For SrTe (rock salt), the biaxial strain in the (110) plane is varied until the calculated phonon-limited electron mobility at 300 K in the strained plane equals 76.0 cm²/(V s) within 0.7 cm²/(V s). All runs use PBEsol in Quantum ESPRESSO. Mobilities combine HSE06 bands (VASP) with GGA electron–phonon couplings (Quantum ESPRESSO). Calculations are available only at the settings -1.2, 0, +1.2 and +2.4 %.

The search begins at 0 %, where the result is 70.6 cm²/(V s). A second point is needed, as the value is too low but one run cannot show which way to go. At +2.4 %, the result is 61.3 cm²/(V s). A straight line through the last two runs reaches the target at about -1.4 %. The nearest available setting is -1.2 %, which gives 76.1 cm²/(V s). The result at -1.2 %, 76.1 cm²/(V s), agrees with 76.0 cm²/(V s) within the tolerance, and the search stops after three runs.